## The biaxial strain in the (0001) plane at which Sb2TeSe2 (R3m) reaches a chosen strain normal to the plane

The aim of this search is to find the biaxial strain in the (0001) plane at which the strain normal to the plane of Sb2TeSe2 (R3m) reaches -1.050 %, within 0.200 %. The question is answered with PBE+D3(BJ) calculations in VASP 6.6.1. It should be kept in mind that the runs are restricted to the settings -2, -1, +1 and +2 %.

The initial run is made at -2 % and gives 2.147 %. So far the value is too high. Since a crystal that is stretched in a plane usually gets thinner across it, the next setting should lie on the side that corrects this, and +1 % was chosen. It gave -1.092 %.

This is close enough to the target to end the search, which took two runs in total. By interpolation between the calculated results, exactly -1.050 % would correspond to a setting of about +0.96 %.